# The biaxial strain in the (010) plane at which TiAlCoIr (Pmmm) reaches a desired in-plane stress

We look for the biaxial strain in the (010) plane that brings the in-plane stress of TiAlCoIr (Pmmm) to -7.9 GPa, within 0.7 GPa, using PBE calculations in SIESTA 5.4.2. Each candidate setting must come from this list: -2, -1, +1 and +2 %.

Starting at +1 %, we get 3.1 GPa.

The value so far is too high. Since more stretching needs more tensile stress, the next run moves to -1 %, which gives -3.7 GPa.

Drawing a straight line through the two latest points puts the target near -2.2 %. At -2 %, the nearest setting we can use, the value is -7.5 GPa.

That meets the target of -7.9 GPa within the tolerance, so no further runs are needed.